Among 10 films that contain oxygen, we look for one with an ionisation energy of 6.0 eV, to within 0.1 eV. Calculations use revPBE in SIESTA, one candidate per run.

For each candidate, the mean nearest-neighbour distance from earlier calculations is listed here.

```
candidate      crystal structure                    film  mean nearest-neighbour distance (Å)
In2O3(0001)                 R-3c                   4.9 Å                               2.0808
HfGeO4(10-10)             P6_3mc                   5.2 Å                               1.8091
TiO2(100)                   C2/m                  11.7 Å                               1.8557
NaBiO2(001)                 C2/c                   4.8 Å                               2.2023
Ag6SO2(111)                    –   8 Å, S at the surface                               2.1680
Ag2O(111)                      –   8 Å, O at the surface                               2.1146
Ag6SeO2(111)                   –  8 Å, Se at the surface                               2.1847
HfO2(100)               P4_2/nmc                   3.6 Å                               2.0020
Ta2O5(010)                  Pmmn                  13.1 Å                               1.9171
YTaO4(100)                 I-4m2                   6.0 Å                               1.9887
```

We choose candidates with one rule in mind: in earlier results for films that contain oxygen, those with a larger mean nearest-neighbour distance mostly had a lower ionisation energy.

We start with TiO2(100). Its ionisation energy comes out as 7.3 eV.

The last value is too high. A larger mean nearest-neighbour distance points to In2O3(0001), at 2.0808 Å, which gives 5.6 eV.

Following a straight line through the last two points, we look for a mean nearest-neighbour distance near 2.0278 Å. That leads to HfO2(100) (2.0020 Å), with a result of 6.1 eV.

This is the crystal we were looking for, so the search ends here.